Reaching a target minimum direct gap in AlGa2In3N6 (P3m1) through the strain along [0001] under uniaxial stress

The question is at which strain along [0001] under uniaxial stress the minimum direct gap of AlGa2In3N6 (P3m1) reaches 0.15 eV, within 0.01 eV. I answered it with revPBE+D3(BJ) calculations in CP2K. The crystal structures were relaxed with PBEsol beforehand, and these calculations use those geometries. Calculations can only be done at -0.5, 0, +0.5 and +1 %.

A first calculation at 0 % returns 0.22 eV. Too high, and one result says nothing about the direction. The next run, at +1 %, gives 0.15 eV. This is close enough to 0.15 eV, and the search ends after two runs.